Among 12 crystals that contain niobium, you look for a longitudinal speed of sound of 5.600 km/s, with a tolerance of 0.100 km/s. The calculations run one by one in UPET with PET-OMat-S.

The table gives the mean atomic mass, already known, for every candidate.

| candidate | mean atomic mass (u) |
|---|---|
| Ta2NbWMo2 (Cmm2) | 138 |
| NbVO4 (P-42_1m) | 35 |
| Hf3NbO8 (P2/m) | 63 |
| ScNbRu2Si2 (Pmn2_1) | 66 |
| NbW2MoSi8 (Cmmm) | 65 |
| NbMo (P4/mmm) | 94 |
| Ta3Nb3P4N2 (P1) | 81 |
| TiNb2N3 (P2/m) | 46 |
| TaNb5As6 (Amm2) | 91 |
| NbV2Al (Ama2) | 55 |
| Nb15In (Pm-3m) | 94 |
| TaNbAl6 (C2/m) | 54 |

Among crystals that contain niobium, those with a higher mean atomic mass mostly have a lower longitudinal speed of sound in earlier results, and this guides our choice.

Ta2NbWMo2 comes first, with a longitudinal speed of sound of 4.760 km/s. To raise the value, you take NbMo, with a lower mean atomic mass (94 u), and obtain 5.575 km/s. That matches the target of 5.600 km/s, and the search ends after two runs.